## Dependence of the density of NiSi3P4 (I-42m) on the biaxial strain in the (001) plane and search for a target value

The aim is to identify the biaxial strain in the (001) plane for which the density of NiSi3P4 (I-42m) equals 3.25 g/cm³ to within 0.01 g/cm³. This is addressed by calculations with VASP at the r2SCAN level. The settings accessible to the calculations are restricted to -1, 0, +1 and +2 %.

Starting at +2 %, the calculation yields 3.14 g/cm³. The last value was found to be too low. This points to the side of 0 %, because stretching a crystal usually lowers its density, and a value of 3.21 g/cm³ was obtained with that setting. Assuming a linear dependence between the last two points, the target would be reached at about -1.1 %. At -1 %, the nearest setting available, 3.25 g/cm³ is obtained. This is within the tolerance of the target, 3.25 g/cm³, and the search was ended after three runs.